The question was which of 10 crystals that contain manganese had a mean nearest-neighbour distance of 2.389 Å, within 0.020 Å. It was answered by SevenNet-l3i5 calculations in SevenNet 0.13.0, one candidate after another. The following table lists the mean atomic mass of each candidate, which was known before any calculation.

| candidate | mean atomic mass (u) |
|---|---|
| YMn2O4 (C2/c) | 37.54 |
| VMn3N (Pm-3m) | 45.95 |
| V2Mn (CdI2 type) | 52.27 |
| Mn2AlB2 (Cmmm) | 31.70 |
| MnCoNi6 (R-3m) | 58.25 |
| MnPtSe2 (P-3m1) | 101.99 |
| MnCu3N (P4/mmm) | 51.92 |
| MnSO4 (Cmcm) | 25.17 |
| LiNbMnO4 (P4_322) | 31.25 |
| MnNiSb (I-4m2) | 78.46 |

In earlier results for crystals that contain manganese, those with a higher mean atomic mass mostly also had a larger mean nearest-neighbour distance, and this trend guided the search. The search started from MnPtSe2, which gave 2.661 Å. To bring the value down, a lower mean atomic mass was needed. MnNiSb, with a mean atomic mass of 78.46 u, came next and gave 2.552 Å. A straight line through the last two results put the target at a mean atomic mass of about 43.27 u. Of the crystals left, VMn3N came nearest (45.95 u), and it gave 2.006 Å. This was too low, so a crystal with a higher mean atomic mass came next: MnCoNi6, with a mean atomic mass of 58.25 u. It gave 2.401 Å. This crystal satisfied the target within the tolerance, and no further candidates were checked.